# Finding a crystal with the right effective hole mass among crystals that contain aluminium

Our goal is to find, among 15 crystals that contain aluminium, a crystal with an effective hole mass of 0.128 mₑ, to within 0.030 mₑ. The effective hole mass is calculated with PBEsol in VASP 6.6.1, one candidate at a time. Each candidate's band gap is already known from earlier calculations, and the table collects them:

| candidate | band gap (eV) |
|---|---|
| Al3Ga2In2As7 (I-4m2) | 0.687 |
| ScAl6GaN8 (C2/m) | 2.561 |
| AlGa2BAs4 (Cm) | 0.478 |
| Y2Sc4AlGaN8 (Cmmm) | 0.351 |
| AlGaInN3 (P2_1) | 1.671 |
| YSc4AlIn2N8 (C2/m) | 1.074 |
| AlGa3P4 (Pmm2) | 1.467 |
| Al6SbAs4P (C222) | 1.075 |
| Al3Ga2AsP4 (Cm) | 1.408 |
| LuYAl2O6 (R32) | 5.299 |
| LaScAlBiO6 (P4_2/m) | 2.220 |
| Al2Ga2SbAsP2 (P-4) | 0.915 |
| NbAlO4 (Pnc2) | 3.113 |
| LuAlO3 (P-3m1) | 3.119 |
| AlSb (wurtzite) | 0.958 |

Earlier results give a useful rule for crystals that contain aluminium: where the band gap is larger, the effective hole mass is mostly larger as well. We let this guide the choice. The first candidate is ScAl6GaN8, which gives 0.530 mₑ. Too high. Al3Ga2AsP4, whose band gap is 1.408 eV, is smaller in band gap and gives 0.269 mₑ. A straight line through the last two results puts the target at a band gap of about 0.785 eV. Of the crystals left, Al3Ga2In2As7 comes closest with 0.687 eV, and it gives 0.117 mₑ. This is the crystal we were looking for, so the search ends here.